**Search for a target maximum atomic spin moment among crystals of three elements**

Aim: find which of 10 crystals of three elements reaches a maximum atomic spin moment of 4.4 μB, give or take 0.2 μB. Method PBE, program CP2K 2026.2, one crystal at a time.

I collect the density of states near the Fermi level of each candidate from earlier calculations in the table below.

```
candidate	structure	DOS within 0.2 eV of the Fermi level (states/eV per atom)
CoMoGe	P-62m	0.836
MnHgS2	P3m1	0.025
MnAlPt2	Heusler	0.487
CuClF	half-Heusler	1.407
Li4MoO4	I4/m	0.292
TaCrN2	P4/mmm	0.459
VPbO3	cubic perovskite	0.368
Mn2Ag3Pd3	I4mm	0.341
CrReSe6	P4/m	0.690
NbCr3C4	Pmmm	0.677
```

In earlier results for crystals of three elements, densities of states near the Fermi level and maximum atomic spin moments mostly move in opposite directions, a higher density of states near the Fermi level with a smaller maximum atomic spin moment. That guides which candidate I try.

Run 1 is MnHgS2, giving 4.8 μB. The result is too high. Next is Mn2Ag3Pd3, with a density of states near the Fermi level of 0.341 states/eV per atom, which is higher. It gives 4.4 μB. This crystal meets the target of 4.4 μB, and the search is over.